# Finding the pressure that gives FeF2 (rutile) the wanted volume per atom

We look for the pressure that gives FeF2 (rutile) a volume per atom of 10.796 Å³, within 0.060 Å³. Each run is an r2SCAN calculation in the unnamed code. You can run the calculation at 0, 5, 10 and 15 GPa, but at no other setting.

Run 1 is at 10 GPa. We get 11.118 Å³. So far the result is too high. We use a known fact here: pressure lowers the volume per atom. This points to 15 GPa, which gives 10.780 Å³. This is within the tolerance, so the search ends. If we interpolate between the runs, we get exactly 10.796 Å³ at about 14.76 GPa.